**Selecting from crystals of space group Cmc2_1 by band gap**

Of 10 crystals of space group Cmc2_1, the aim was to identify one with a band gap of 1.85 eV, to within 0.10 eV. The band gap was obtained with PBE in VASP 6.6.1, candidate by candidate. The structures used here had previously been relaxed with r2SCAN. Each candidate's mean atomic mass was available in advance and is shown in the table below.

\begin{tabular}{lr}
\hline
candidate & mean atomic mass (u) \\
\hline
MgCd2Te3 & 105.3 \\
MgCd2S3 & 57.6 \\
MgCd2Se3 & 81.0 \\
Pd3PtSi2Ge2 & 89.5 \\
TiSiO4 & 23.3 \\
TaAlO4 & 45.3 \\
La2Ti2O7 & 44.1 \\
Pd3PtSi4 & 78.3 \\
Pd3PtGe4 & 100.6 \\
Sc2GaN3 & 33.6 \\
\hline
\end{tabular}

Among crystals of space group Cmc2_1, earlier results had shown that a higher mean atomic mass was mostly accompanied by a smaller band gap. I used this to choose the next candidate.

The first candidate was Pd3PtGe4, whose band gap came out as 0.00 eV.

The value fell short of the target, and Pd3PtSi4, whose mean atomic mass of 78.3 u was lower, was calculated next. It gave 0.00 eV.

The result was too low. A candidate with a lower mean atomic mass was therefore chosen, La2Ti2O7 at 44.1 u, and it gave 2.86 eV.

The last two results, joined by a straight line, pointed to a mean atomic mass of about 56.2 u. The nearest remaining candidate, MgCd2S3 with 57.6 u, gave 1.82 eV.

The search was complete when MgCd2S3 gave 1.82 eV, meeting the target of 1.85 eV after four runs.